In this section, the share of Ti replaced by Hf was sought at which the lattice parameter a of TiB2 (P6/mmm) reached 3.115 Å to within 0.007 Å. The runs were made with PBEsol in Quantum ESPRESSO. No settings other than 0, 33.3, 66.7 and 100 % could be used for the runs.

At 33.3 %, the first calculation yielded 3.058 Å. The value was too low. Since one run alone did not indicate the direction, a second one followed at 0 %, giving 3.019 Å. A linear estimate from the last two runs placed the target near 82 %. The run was made at the nearest available setting, 66.7 %, and gave 3.095 Å. Since the last step had moved toward the target without reaching it, the search went on to 100 %. This gave 3.129 Å. Neither of the neighbouring settings 66.7 % and 100 % gave a result within the tolerance, although the target of 3.115 Å lay between them. Of the two, 100 % was closer, with 3.129 Å. By a straight line between the results, the target corresponded to about 86 %.